### Finding the pressure at which Fe2Co2Ni (C2/m) has a desired volume per atom

This study addressed the pressure required for a volume per atom of 11.00 Å³ in Fe2Co2Ni (C2/m), within 0.03 Å³. The volume per atom was calculated with PBE using VASP 6.6.1. Only the settings 0, 2.5, 5 and 10 GPa were available for the calculations.

The first run, at 0 GPa, gave 11.27 Å³. Because pressure lowers the volume per atom and the last result was too high, the search proceeded to 5 GPa. This run gave 10.99 Å³.

This met the target of 11.00 Å³ within the tolerance, completing the search after two runs. Interpolation between the runs indicated that exactly 11.00 Å³ would be reached at about 4.82 GPa.